The question is which strain along [1-100] under uniaxial stress brings the volume per atom of Ba4Ta2O9 (P6_3/m) to 17.23 Å³, within 0.01 Å³. It is answered by PBEsol calculations carried out with the unnamed plane-wave code. Runs are available at -2.4, -1.2, 0, +1.2 and +2.4 % and at no intermediate or further settings.

The first run, at 0 %, gives 17.37 Å³.

So far the result is too high. From physics, stretching a crystal usually gives it more volume. Accordingly, -1.2 % was run next, and it gave 17.30 Å³.

A straight line through the last two runs reaches the target at about -2.4 %. The nearest available setting is -2.4 %, which gives 17.23 Å³.

This is within the tolerance, so the search ends after three runs.

For reference, the runs described above are collected in the table below in the order in which they were made.

```
strain (%)  volume per atom (Å³)
0                          17.37
-1.2                       17.30
-2.4                       17.23
```